The task is set for Ce (fcc). At which isotropic strain does its shortest interatomic distance come to 3.314 Å, within 0.009 Å? Calculations with PBE in the unnamed plane-wave code are used to answer this. Runs are possible only at -4.66, -1.95, -0.61, 0 and +0.86 %.

The starting point is 0 %. There, 3.359 Å is found. The present value is too high. The side to search is set by a known relation: stretching the lattice lengthens the bonds. Accordingly −0.61 % is used. It yields 3.339 Å. The last two runs are joined by a straight line. It meets the target at about −1.37 %. At −1.95 %, the nearest setting, 3.294 Å is found. Between −1.95 % and −0.61 %, no further settings are available. The target of 3.314 Å falls between their results, but neither is within the tolerance. The closer value, 3.294 Å, is given by −1.95 %. By a straight line between the two results, the target would be reached at about −1.35 %.